A wanted minimum direct gap and where to find it among crystals of space group Imm2 that contain oxygen

The question is which of 9 crystals of space group Imm2 that contain oxygen has a minimum direct gap of 0.48 eV within 0.10 eV. To answer it, we calculate the minimum direct gap with PBE in Quantum ESPRESSO, taking the candidates one by one. The table below gives the formation energy of every candidate, taken from earlier calculations.

| candidate | formation energy (eV/atom) |
|---|---|
| MgCd2O3 | -1.514 |
| BaCaZr2O6 | -3.236 |
| MgZnCdO3 | -1.651 |
| LuScTa2O8 | -3.199 |
| LaLuAl2O6 | -3.266 |
| Zn2BeO3 | -1.793 |
| BeCd2O3 | -1.436 |
| ZrTiPb2O6 | -2.364 |
| ZrAl2PbO6 | -2.553 |

Earlier results for crystals of space group Imm2 that contain oxygen show that those with a higher formation energy mostly have a smaller minimum direct gap, and this guides our choice among the candidates.

The first candidate is ZrTiPb2O6, and the calculation gives a minimum direct gap of 2.83 eV.

This is too high, so a crystal with a higher formation energy is chosen next: BeCd2O3, with a formation energy of -1.436 eV/atom. It gives 0.47 eV.

The result lies close enough to the target of 0.48 eV, and this crystal is therefore the one sought.